The biaxial strain in the (10-10) plane is adjusted until the volume per atom of AlAgO2 (R-3m) lies within 0.020 Å³ of 11.093 Å³. Each run uses PBEsol as implemented in the unnamed plane-wave code. Runs could be carried out at 0, +0.8, +1.6 and +2.4 % and at no other setting.

The first run, at +1.6 %, gives 11.218 Å³. The value obtained so far was too high. It is known that stretching a crystal usually gives it more volume. The next run therefore used +0.8 %, on the side this points to. It gave 11.087 Å³. The run at +0.8 % gives 11.087 Å³, which meets the target. In total, two runs were needed. An interpolation between the runs places the exact value of 11.093 Å³ at about +0.837 %.